# What biaxial strain in the (0001) plane gives BN (P6_3/mmc) the band gap we want?

At which biaxial strain in the (0001) plane does the band gap of BN (P6_3/mmc) reach 3.605 eV, give or take 0.020 eV? Calculations with rev-vdW-DF2 in VASP 6.6.1 can answer that. The choice is limited to the settings that can actually be calculated, namely -1.5, 0, +1.5 and +3 %.

A first calculation at 0 % yields 3.487 eV. That is too low, and a single run does not show which way to go, so the next run is at +1.5 %. It gives 3.368 eV. A straight line through the last two runs reaches the target at about -1.5 %. The nearest available setting is -1.5 %, which gives 3.608 eV. With this result inside the tolerance, the search is complete after three runs.